### The biaxial strain in the (0001) plane at which Al3CuPt (P3m1) reaches the wanted volume per atom

You wanted to know what biaxial strain in the (0001) plane brings the volume per atom of Al3CuPt (P3m1) to 15.58 Å³, give or take 0.04 Å³. I ran PET-OMAD-S calculations in UPET to find out. Bear in mind that the only settings available for runs are -1, 0, +1 and +2 %.

I started at 0 %, which gave 15.31 Å³. So far the value had come out too low. As stretching a crystal usually gives it more volume, the sensible next step was +1 %, and that run gave 15.55 Å³. That falls within the tolerance, so no further runs were needed.